Goal of this search: a mean nearest-neighbour distance of 2.5757 Å for AlRu (CsCl type), with a tolerance of 0.0006 Å. The setting varied is thickness of a film with (110) faces. Calculations use PBE in the unnamed code. Each run must use one of the listed settings. These are 4.2, 6.4, 8.5 and 10.6 Å.

Run one is at 10.6 Å. It yields 2.5885 Å.

At the end of the range, the first run gave a value that is too high. That leaves settings on one side only. Next is 6.4 Å, which gives 2.5810 Å.

Still short of the target. Going further, to 4.2 Å, gives 2.5758 Å.

The result matches 2.5757 Å within the tolerance. We stop here.